The task is to find the pressure that gives Ga2O3 (C2/m) a density of 5.60 g/cm³, to within 0.02 g/cm³. The runs use PBE in the unnamed code. Calculations are available only at the following settings: -2, -1, 0, 0.9, 2.1, 4.5, 9, 15, 22.5 and 30 GPa.

At 0 GPa, the result is 5.68 g/cm³. So far the result is too high. It is known that pressure raises the density. The search therefore continues with -2 GPa and obtains 5.60 g/cm³. That falls within the tolerance, which ends the search. It took two runs in total.